The question here is at which strain along [0001] under uniaxial stress the mean nearest-neighbour distance of GaInN2 (R3m) reaches 1.9852 Å, to within 0.0010 Å. We answer it with PBEsol calculations in VASP. Only a fixed set of settings is available for the runs, namely -1.5, 0, +1.5 and +3 %.

To start, we try 0 %, which gives 1.9921 Å. The result so far is too high. Since stretching a crystal usually moves its atoms apart, the next setting should lie on the side that corrects this, so we ran -1.5 %, which gave 1.9852 Å. That is close enough to the target of 1.9852 Å, and no further runs were needed. In total the search took two runs.